### Target uniaxial stress for HfSe2 (CdI2 type): a search over strain along [11-20] under uniaxial stress

The aim of this search is to find the strain along [11-20] under uniaxial stress at which the uniaxial stress of HfSe2 (CdI2 type) reaches 1.73 GPa, within 0.20 GPa. Each setting is checked by a calculation with PBE+D3(BJ) in VASP. The available settings are -1.6, -0.8, +0.8 and +1.6 %, and runs at any other setting are not possible.

Starting at +0.8 %, the workflow obtains 0.89 GPa. It is known that more stretching needs more tensile stress. With the value so far too low, the workflow continues on the side this indicates and calculates +1.6 %, which yields 1.73 GPa. The value is close enough to the target, and the workflow ends the search at this point.